### Tuning the volume per atom of Zr3HfCN3 (Amm2) by strain along [001] under uniaxial stress

The task is to locate the strain along [001] under uniaxial stress at which Zr3HfCN3 (Amm2) reaches a volume per atom of 11.832 Å³, with a tolerance of 0.010 Å³. Calculations were done with PBEsol in the unnamed code. Only the following settings can be checked: -3.6, -2.4, -1.2 and 0 %.

At 0 %, the starting point, the result is 11.934 Å³.

The value so far is too high. Since stretching a crystal usually gives it more volume, the next run moves to -2.4 %, which gives 11.737 Å³.

A straight line through the last two runs reaches the target at about -1.2 %. The nearest available setting is -1.2 %, which gives 11.835 Å³.

Result within tolerance: -1.2 %, giving 11.835 Å³. Runs made: three runs.